Which of the crystals that contain niobium has the wanted volume per atom

Goal: find, among 13 crystals that contain niobium, a crystal whose volume per atom is 11.2 Å³ within 0.5 Å³. Calculations use PET-OMat-S in UPET 0.3.1, one candidate at a time.

Known mean atomic mass for all candidates:

```
candidate,structure,mean atomic mass (u)
Nb3W,P4/mmm,116
HfNbO4,Cmmm,56
Nb2Cr3Mo,R-3m,73
NbSbTe8,P422,124
Nb3W5,R32,150
Nb3Al7Ni2,Fmmm,49
NbCo4W,P-6m2,85
Ta2NbVC2,P3m1,88
BaNbIr6Si4,P6/mmm,125
Ta3Nb2C5,C2/m,79
TaNbCoRu5,Pmm2,105
NbInBi,Cc,139
NbIr,P4/mmm,143
```

Among crystals that contain niobium, a higher mean atomic mass has mostly gone with a larger volume per atom in earlier results, so the choice is made with that in mind.

The search starts with NbIr, whose volume per atom comes out at 16.2 Å³. The result lies above the target, so the search moves to a lower mean atomic mass. Nb3W, at 116 u, gives 17.6 Å³. This goes the wrong way, with Nb3W further from the target than the previous candidate. More than mean atomic mass matters here, and the search carries on. With the value too high, Ta3Nb2C5 comes next for its lower mean atomic mass of 79 u, and it gives 11.3 Å³. Found it. This crystal meets the tolerance after three runs.